This problem asks for the biaxial strain in the (001) plane that brings the density of La2BiSb3 (Aem2) to 7.861 g/cm³, within 0.020 g/cm³. Each run is a PBEsol calculation in VASP. A run may be performed at each of the settings -3, -2, -1 and 0 %, but at no other setting.

A first run is made at -1 %. It gives 7.982 g/cm³. The current value is too high. It is known that stretching a crystal usually lowers its density, so the search continues with 0 %, which yields 7.866 g/cm³. The result agrees with the target of 7.861 g/cm³ within the tolerance, so the search is complete after two runs.